Using SevenNet-l3i5 in SevenNet 0.13.0, I went through 13 crystals of space group P-3m1 one at a time to find one with a mean nearest-neighbour distance of 2.74 Å, allowing 0.05 Å. Here is the mean atomic mass for each candidate, which was known beforehand.

```
candidate   mean atomic mass (u)
In2NiPdSn4                 108.7
SrMg2As2                    57.2
Ta2NbCo9                    82.1
Sr2ZrVS6                    51.0
CoCu3Sn4                    90.6
Al2SnPbO6                   47.6
LuScGa2O6                   45.5
EuMg2Bi2                   123.7
GaInCu2O4                   47.0
Ni5CuSn6                    89.1
Pb6Te5Se                   163.3
PtRu2                      132.4
Mg2SiO4                     20.1
```

For crystals of space group P-3m1, a higher mean atomic mass had mostly gone with a larger mean nearest-neighbour distance in earlier results. I chose candidates with that in mind. I started with Ta2NbCo9, which gave 2.57 Å. Too low, so I moved to a higher mean atomic mass and tried CoCu3Sn4, whose mean atomic mass is 90.6 u. The result was 2.59 Å. The result was below the target, so the next candidate needed a higher mean atomic mass. I chose In2NiPdSn4 (108.7 u), which gave 2.72 Å. The result was within the tolerance, so the search among the crystals ended here after three runs.